**Finding the strain along [100] under uniaxial stress that gives Fe2Co2BC (Pm) the wanted volume per atom**

For Fe2Co2BC (Pm), we search for the strain along [100] under uniaxial stress that gives a volume per atom of 9.524 Å³ within 0.006 Å³, calculating each setting with PET-OMat-S in UPET. Keep in mind that calculations are available only at -3, -1.5, 0, +1.5 and +3 %, so the answer has to be one of these settings.

At -1.5 %, the first calculation yields 9.545 Å³.

So far the result is too high. Recall that stretching a crystal usually gives it more volume. Following that, we try -3 % next and obtain 9.520 Å³. This is within the tolerance, so the search stops here.